## Search over biaxial strain in the (001) plane for a chosen volume per atom of Cs2KInI6 (Fm-3m)

The question was at which biaxial strain in the (001) plane the volume per atom of Cs2KInI6 (Fm-3m) would be 45.530 Å³, with a tolerance of 0.200 Å³. It was answered by runs with PBEsol in GPAW. Only the settings -2.4, -1.2, 0, +1.2 and +2.4 % were open to calculation.

The run at -1.2 % came first and gave 45.887 Å³.

The value so far was too high. Since stretching a crystal usually gives it more volume, the next run used -2.4 %, which gave 44.972 Å³. No setting met the tolerance. The target of 45.530 Å³ fell between the results for the neighbouring settings -2.4 % and -1.2 %, yet both missed it. -1.2 % came closest, at 45.887 Å³. Linear interpolation between the two placed the target at about -1.7 %.